This part of the report searches for the biaxial strain in its plane that gives MnPTe3 (single layer) a mean nearest-neighbour distance of 2.4547 Å, within 0.0020 Å, based on calculations with LDA in GPAW 26.7.0. Only the settings -3, -1.5, 0, +1.5 and +3 % were available for the runs.

Starting at 0 %, the calculation returns 2.4835 Å.

Physics gives a clear hint here: stretching a crystal usually moves its atoms apart. With the value too high, the next setting to try was -3 %, and it produced 2.4559 Å. This is close enough to the target of 2.4547 Å, so the search ended after two runs.